To find which of 14 crystals of three elements reaches a minimum direct gap of 6.86 eV (within 0.10 eV), I calculated candidates one after the other using PBEsol in Quantum ESPRESSO 7.5. The table gives the mean atomic mass, known beforehand, for each candidate.

| candidate | mean atomic mass (u) |
|---|---|
| Mg6ZnO7 (I4/mmm) | 23.1 |
| Al2Ga3As5 (I-4m2) | 63.8 |
| K4SeS (R-3m) | 44.6 |
| Si5GeN8 (Cc) | 23.2 |
| SrHfO3 (Imma) | 62.8 |
| LiNbO3 (P4/mbm) | 29.6 |
| GaTlSe2 (I4/mcm) | 108.0 |
| CaZrO3 (P4mm) | 35.9 |
| ZrSi3O8 (Pmmm) | 25.3 |
| Na3Li2F5 (R-3m) | 17.8 |
| YIn2N3 (P-3m1) | 60.1 |
| Al3InP4 (P-4m2) | 40.0 |
| ScPO4 (Cmmm) | 23.3 |
| MgCd2Te3 (I-4m2) | 105.3 |

The guide here was a trend from earlier results for crystals of three elements, in which a higher mean atomic mass mostly comes with a smaller minimum direct gap. The first candidate was CaZrO3, and its minimum direct gap came out as 3.80 eV. That is too low, so the next candidate needed a lower mean atomic mass: Na3Li2F5, with 17.8 u. It gave 6.80 eV. Since this is within the tolerance, this crystal is the answer, found after two runs.